**Finding a crystal with a given maximum zone-centre phonon frequency without LO shift among crystals that contain sodium**

The task: among 12 crystals that contain sodium, find one with a maximum zone-centre phonon frequency without LO shift of 333.42 cm⁻¹, give or take 30.00 cm⁻¹. Each candidate is calculated separately with MACE-MPA-0, using MACE.

From earlier calculations we already know the mean nearest-neighbour distance of every candidate:

```json
[
  {"candidate": "NaAgSe (I4/mmm)", "mean nearest-neighbour distance (Å)": 2.6226},
  {"candidate": "Na2TaNbO6 (P4/mmm)", "mean nearest-neighbour distance (Å)": 2.1601},
  {"candidate": "Na3As (P6_3/mmc)", "mean nearest-neighbour distance (Å)": 2.9695},
  {"candidate": "Na2Li4InSb (R-3m)", "mean nearest-neighbour distance (Å)": 2.9789},
  {"candidate": "NaLiNbSbS6 (R3)", "mean nearest-neighbour distance (Å)": 2.4933},
  {"candidate": "NaCrWS4 (P2/m)", "mean nearest-neighbour distance (Å)": 2.4684},
  {"candidate": "RbNaO (P4/nmm)", "mean nearest-neighbour distance (Å)": 2.3762},
  {"candidate": "NaLaBi (I4/mmm)", "mean nearest-neighbour distance (Å)": 3.3320},
  {"candidate": "Na2MgGeO4 (Pmm2)", "mean nearest-neighbour distance (Å)": 2.0546},
  {"candidate": "Na2PClO8 (P3)", "mean nearest-neighbour distance (Å)": 1.6190},
  {"candidate": "NaLaGe2O6 (I-42m)", "mean nearest-neighbour distance (Å)": 2.0352},
  {"candidate": "KNa2PS4 (I-42m)", "mean nearest-neighbour distance (Å)": 2.4109}
]
```

Earlier results for crystals that contain sodium show that those with a larger mean nearest-neighbour distance mostly have a lower maximum zone-centre phonon frequency without LO shift. We use this to guide the choice.

Starting with Na2Li4InSb, we get 278.96 cm⁻¹.

Since the result is too low, Na3As comes next. Its mean nearest-neighbour distance of 2.9695 Å is smaller. The calculation gives 206.17 cm⁻¹.

The value for Na3As went the wrong way. This shows that the mean nearest-neighbour distance is only a rough guide. Being below the target, the result points to a smaller mean nearest-neighbour distance. For NaAgSe (mean nearest-neighbour distance 2.6226 Å), the calculation gave 244.42 cm⁻¹.

Using a linear estimate through the last two points, we aim for a mean nearest-neighbour distance of about 1.8154 Å. That leads us to Na2PClO8, with 1.6190 Å, and the result is 1098.41 cm⁻¹.

A straight line through the last two results puts the target at a mean nearest-neighbour distance of about 2.5180 Å. Of the remaining candidates, NaLiNbSbS6 comes nearest (2.4933 Å), and it gives 335.48 cm⁻¹.

That matches the target of 333.42 cm⁻¹, so the search ends with this crystal.